Target: a Young's modulus of 173.70 GPa, within 10.00 GPa, among 11 crystals that contain carbon. Each candidate is calculated separately with PET-MAD-S 1.6 in UPET 0.3.1.

We already have the formation energy for all candidates from earlier calculations:

| candidate | formation energy (eV/atom) |
|---|---|
| Ti4GeC3 (P-43m) | -0.082 |
| Al2W4CN (P-3m1) | -0.045 |
| Hf2TaNbC4 (Imma) | -0.934 |
| Hf3Mo3CN5 (P2/m) | -1.001 |
| Ta6CN2 (P312) | -0.952 |
| Nb2WCN2 (P3m1) | -0.887 |
| LuAl3C3 (P6_3/mmc) | -0.509 |
| ZrSi2C3 (P3m1) | -0.114 |
| LiIn2TlC2 (P-6m2) | 0.315 |
| WSiC2 (P6_3mc) | 0.233 |
| TaSiC2 (P-4m2) | -0.007 |

Among crystals that contain carbon, a higher formation energy has mostly gone with a lower Young's modulus in earlier results, so the search uses that as a guide.

Candidate 1 is Ti4GeC3, with a Young's modulus of 57.26 GPa.

That's too low, so next is a crystal with a lower formation energy: LuAl3C3, at -0.509 eV/atom. It gives 320.04 GPa.

A linear estimate from the two most recent results suggests a formation energy of approximately -0.271 eV/atom. The nearest remaining candidate is ZrSi2C3, with -0.114 eV/atom, which yields 170.45 GPa.

This crystal fits the target of 173.70 GPa. The search ends here.